LDA calculations in VASP, done one candidate at a time, are used to find which of 14 crystals that contain yttrium has an effective electron mass within 0.030 mₑ of 0.506 mₑ. The band gap of each candidate is known from earlier calculations and is listed in the table below.

\begin{tabular}{lrr}
\hline
candidate & structure & band gap (eV) \\
\hline
YAlN2 & P-6m2 & 0.54 \\
CsYTe2 & R-3m & 0.96 \\
YAgTe2 & I-42d & 1.47 \\
Y2Al3GaN6 & P3m1 & 0.51 \\
Y2Sc4InN7 & Cm & 0.40 \\
YBiCl2O2 & Pmm2 & 3.47 \\
YScAl2O6 & I-42m & 2.95 \\
KYTe2 & R-3m & 0.99 \\
LiY3Se2S3 & P-62m & 2.01 \\
YAlO3 & cubic perovskite & 2.80 \\
YSc3InN5 & Cm & 0.61 \\
Y4Te4SeS & Imm2 & 0.44 \\
YScB2O6 & R-3 & 4.58 \\
YAuS2O8 & Amm2 & 1.55 \\
\hline
\end{tabular}

We can use a trend from earlier results for crystals that contain yttrium: those with a larger band gap mostly show a larger effective electron mass. The first candidate is YAlN2, and its effective electron mass comes out as 0.164 mₑ. The result is too low. Going to a larger band gap leads us to LiY3Se2S3 (band gap 2.01 eV), with a result of 0.520 mₑ. That is within the tolerance, so the search ends with this crystal.